I wanted one of 12 crystals of space group Pmn2_1 with a band gap of 0.50 eV, within 0.10 eV. The candidates were calculated one by one with PBEsol in the unnamed plane-wave code. For each candidate, the mean atomic mass is already available:

```
candidate  mean atomic mass (u)
CoAuSi2                   78.02
YScO3                     36.37
MgTa2O6                   53.58
FeSbTeC                   79.30
CaBi2O6                   61.56
FePI                      71.24
MgCu2SiS4                 38.47
ZrTiO4                    33.85
GaPd2Sb                  101.08
LiBiPCl                   70.59
GaNiPdAs                  77.44
TaNbO4                    56.31
```

The earlier results for crystals of space group Pmn2_1 point to a trend: a higher mean atomic mass mostly goes along with a smaller band gap. That's what guides the choice here.

GaPd2Sb comes first, at 0.00 eV. That's below the target. Next is FeSbTeC, whose mean atomic mass is lower at 79.30 u, and it gives 0.00 eV. That's too low, so next is a crystal with a lower mean atomic mass: FePI, at 71.24 u. It gives 0.34 eV. Going by a straight line through the last two results, the target sits at roughly 67.45 u in mean atomic mass. Next is LiBiPCl (70.59 u), the closest match left, at 0.56 eV. This one meets the target of 0.50 eV, so the search ends here after four runs.